### Finding the share of Al replaced by Ga that gives AlTe (single layer) a chosen electron affinity

This section looks for the share of Al replaced by Ga that gives AlTe (single layer) an electron affinity of 3.607 eV, allowing a tolerance of 0.030 eV. The calculations were carried out with PBEsol in GPAW. Because the available runs cover just 0, 25, 50, 75 and 100 %, the question can only be answered to the resolution of these settings.

I started at 75 %, which gives 3.870 eV.

This is too high. One result is not enough to tell which way to move, so a second run was done at 50 %, and it gives 3.603 eV.

Since this is within the tolerance, the search stopped at this point, having taken two runs.